# Screening of crystals of three elements for a target elastic constant C11

Which of 11 crystals of three elements has an elastic constant C11 of 159.44 GPa, within 10.00 GPa, is determined by calculating the elastic constant C11 for one candidate at a time with PET-OMat-S in UPET 0.3.1.

The volume per atom of each candidate is known from earlier calculations and is listed below.

```
candidate	structure	volume per atom (Å³)
In4AuPd	P4/mmm	23.59
Si14GeSn	P-42m	21.39
Cd2PbTe3	P3m1	40.13
TiTaAg2	P4/mmm	17.40
MgPtAs2	R3m	24.48
Al2GaN3	I4/mmm	8.86
MgZn2Ag	Heusler	16.66
TaAl10Fe	P312	15.36
AlSb2P3	P-3m1	20.32
CdPbSe2	P3m1	34.91
NaNbO2	P6_3/mmc	11.48
```

Among crystals of three elements, a larger volume per atom has mostly gone with a lower elastic constant C11 in earlier results. The choice of candidate is guided by this. Calculation of the first candidate, NaNbO2, yields 343.31 GPa. A larger volume per atom is sought because the last value is too high. The candidate In4AuPd (23.59 Å³) is taken and gives 88.58 GPa. A linear estimate from the last two results places the target at a volume per atom near 20.22 Å³. The closest remaining candidate is AlSb2P3, at 20.32 Å³, which yields 135.79 GPa. The last two results, joined by a straight line, point to a volume per atom of about 18.68 Å³. The candidate TiTaAg2, with 17.40 Å³, lies closest and gives 170.37 GPa. From the results so far and the rule guiding the search, a volume per atom between 17.40 Å³ and 20.32 Å³ is indicated for the wanted crystal. No untried candidate falls in this range, and the search is ended after four runs. The closest result was obtained for TiTaAg2, with 170.37 GPa.